The question is which of 10 crystals of the Cu3Au type has a longitudinal speed of sound of 4.16 km/s, to within 0.20 km/s. We answer it with PET-OMat-S calculations in UPET, one candidate at a time. The following table gives the mean nearest-neighbour distance of each candidate as obtained in earlier calculations.

```
candidate  mean nearest-neighbour distance (Å)
LaSn3                                    3.406
Au3Pd                                    2.898
Rh3Ge                                    2.717
NiCu3                                    2.532
CoCu3                                    2.543
Ac3La                                    3.931
Co3Ru                                    2.535
MnAl3                                    2.735
ZrAl3                                    2.905
LaTl3                                    3.469
```

Earlier results for crystals of the Cu3Au type show that those with a larger mean nearest-neighbour distance mostly have a lower longitudinal speed of sound, and this trend guides the choice among the candidates. A first calculation for LaTl3 gives 2.54 km/s. Being below the target, this points to a crystal with a smaller mean nearest-neighbour distance, and ZrAl3, at 2.905 Å, yields 6.79 km/s. A linear estimate from the last two points suggests a mean nearest-neighbour distance near 3.254 Å. The closest remaining candidate is LaSn3, at 3.406 Å, giving 3.57 km/s. Search terminated without result. From the results so far and the search rule, the sought crystal should have a mean nearest-neighbour distance between 2.905 Å and 3.406 Å. None of the untried candidates falls in this interval. Closest value obtained: 3.57 km/s, for LaSn3.